## Search among crystals that contain gallium for a crystal with the wanted band gap

Runs with PW91 in GPAW are made on 12 crystals that contain gallium, one candidate at a time, to find one with a band gap of 1.62 eV to within 0.20 eV. These runs used structures relaxed previously with PBEsol. The mean atomic mass is available for all the candidates, as follows.

```json
[
  {"candidate": "Ga2InP3", "structure": "P3m1", "mean atomic mass (u)": 58},
  {"candidate": "GaIn2Bi3", "structure": "Imm2", "mean atomic mass (u)": 154},
  {"candidate": "SrLaGaO4", "structure": "I4mm", "mean atomic mass (u)": 51},
  {"candidate": "NaLiGa2Te4", "structure": "P-42_1m", "mean atomic mass (u)": 85},
  {"candidate": "Al3GaO6", "structure": "R32", "mean atomic mass (u)": 25},
  {"candidate": "GaCuSe2", "structure": "I-42d", "mean atomic mass (u)": 73},
  {"candidate": "GaInBP3", "structure": "P3m1", "mean atomic mass (u)": 48},
  {"candidate": "Al3Ga2InP6", "structure": "Cm", "mean atomic mass (u)": 43},
  {"candidate": "Al3GaO6", "structure": "R-3", "mean atomic mass (u)": 25},
  {"candidate": "AlGaIn2S6", "structure": "P-6m2", "mean atomic mass (u)": 52},
  {"candidate": "Ga3PN2", "structure": "P6_3mc", "mean atomic mass (u)": 45},
  {"candidate": "GaInO3", "structure": "R3c", "mean atomic mass (u)": 47}
]
```

Previous results suggest that, for crystals that contain gallium, the band gap is mostly smaller where the mean atomic mass is higher. Candidates are picked with this in mind. The calculation for Al3GaO6 (R32), the first candidate, gives 4.85 eV. Above target, hence a candidate with a higher mean atomic mass: NaLiGa2Te4, with 85 u, giving 0.00 eV. Linear estimate from the last two results: a mean atomic mass of about 65 u. The closest remaining candidate is Ga2InP3, at 58 u, which gives 0.80 eV. Since that is too low, Al3Ga2InP6 is run next for its lower mean atomic mass (43 u). It gives 1.54 eV. That is the one. Four runs in all.